My question here is simple: what biaxial strain in the (001) plane brings the maximum atomic spin moment of Cr2As (P4/nmm) to 1.03 μB, give or take 0.01 μB? To find out, I ran LDA calculations in GPAW 26.7.0. Only the following settings could be computed: -2, -1, 0, +1 and +2 %.

The first calculation, at 0 %, comes out at 0.96 μB. The value is below the target. With only one point I cannot yet tell the direction, so my second run is at -2 %, giving 0.84 μB.

Fitting a straight line to the last two runs points to about +1.2 %. The nearest setting, +1 %, gives 1.03 μB. Since this is within the tolerance, there was no need for another run.

For completeness, here are all the runs described above, in the order I made them.

<table>
<tr><th>strain (%)</th><th>max. spin moment of an atom (μB)</th></tr>
<tr><td>0</td><td>0.96</td></tr>
<tr><td>-2</td><td>0.84</td></tr>
<tr><td>1</td><td>1.03</td></tr>
</table>